The goal is a crystal with an electron affinity of 4.905 eV. A deviation of up to 0.100 eV is accepted. There are 15 films with (010) faces to choose from. We calculate them one by one with PBE0@PBE in GPAW. A separate relaxation with PBE gave the crystal structures used here. Earlier calculations provide the band gap for each candidate, as listed in the table.

| candidate | crystal structure | film | band gap (eV) |
|---|---|---|---|
| GeSnN2(010) | Ima2 | 3.9 Å | 2.6 |
| Si2GeN4(010) | P2_1/m | 4.5 Å | 2.5 |
| Ge2SnN4(010) | P2_1/m | 6.4 Å | 2.2 |
| Mg2CdO3(010) | Immm | 4.5 Å | 3.8 |
| AlGa2P3(010) | Imm2 | 17.5 Å | 2.5 |
| LaYO3(010) | P2_1/m | 5.7 Å | 4.6 |
| Li2AgBr3(010) | C2/m | 18.0 Å | 4.6 |
| SiO2(010) | Cc | 4.4 Å | 8.0 |
| MgBe3O4(010) | Cm | 4.3 Å | 6.0 |
| MgZnCd2Te4(010) | Cm | 6.9 Å | 3.1 |
| AlGa4As5(010) | Cm | 4.1 Å | 3.0 |
| ZnCd2Te2S(010) | Cm | 4.4 Å | 3.7 |
| Na2Bi2TeS3(010) | Cm | 8.3 Å | 2.9 |
| Sr2HfO4(010) | Pbam | 5.2 Å | 4.6 |
| Al2Ga2InAs5(010) | Cm | 8.2 Å | 2.5 |

The choice follows a trend seen in earlier results for films with (010) faces. Those with a larger band gap mostly have a smaller electron affinity.

1. For Na2Bi2TeS3(010), the first candidate, the electron affinity is 2.694 eV.
2. This lies below the target. We therefore try Ge2SnN4(010), whose band gap is smaller, at 2.2 eV. Its result is 4.937 eV.

This meets the target of 4.905 eV, so the search ends here.